Calculations with Elk at the WC level are applied to 10 crystals of three elements, one at a time, to find a crystal whose effective electron mass is 0.318 mₑ within 0.010 mₑ. The crystal structures used here had previously been relaxed with PBEsol.

The band gap of each candidate is known from earlier calculations and is listed in the following table.

```json
[
  {"candidate": "YAlN2 (R-3m)", "band gap (eV)": 0.6},
  {"candidate": "InTlI2 (P4/mmm)", "band gap (eV)": 0.9},
  {"candidate": "BaNaF3 (cubic perovskite)", "band gap (eV)": 6.1},
  {"candidate": "BaLiBi (P-6m2)", "band gap (eV)": 0.3},
  {"candidate": "KZnSb (P-6m2)", "band gap (eV)": 0.4},
  {"candidate": "MgZnSe2 (P3m1)", "band gap (eV)": 1.5},
  {"candidate": "ZnGeN2 (R-3m)", "band gap (eV)": 0.7},
  {"candidate": "CaMg2Bi2 (P-3m1)", "band gap (eV)": 0.5},
  {"candidate": "Cs2BrCl (Heusler)", "band gap (eV)": 4.8},
  {"candidate": "CaMg2Sb2 (P-3m1)", "band gap (eV)": 0.7}
]
```

For crystals of three elements, earlier results show that the band gap and the effective electron mass mostly rise together, with a larger band gap usually coinciding with a larger effective electron mass, and the search made use of this.

1. Calculated first, CaMg2Sb2 has an effective electron mass of 0.296 mₑ.
2. Because the last value is too low, InTlI2 is chosen next for its larger band gap of 0.9 eV, yielding 0.269 mₑ.
3. Contrary to the guiding rule, the result for InTlI2 lies further from the target, so factors other than the band gap also play a part. As the result falls short of the target, the search turns to a crystal with a larger band gap, namely MgZnSe2 (1.5 eV), and obtains 0.125 mₑ.
4. Against expectation, MgZnSe2 takes the search further from the target, showing that the band gap does not account for everything. Since the target is undershot, the next candidate is Cs2BrCl, whose band gap is larger at 4.8 eV, and it returns 0.315 mₑ.

As this result meets the target within the tolerance, this crystal is the one being looked for, and the search was complete after four runs.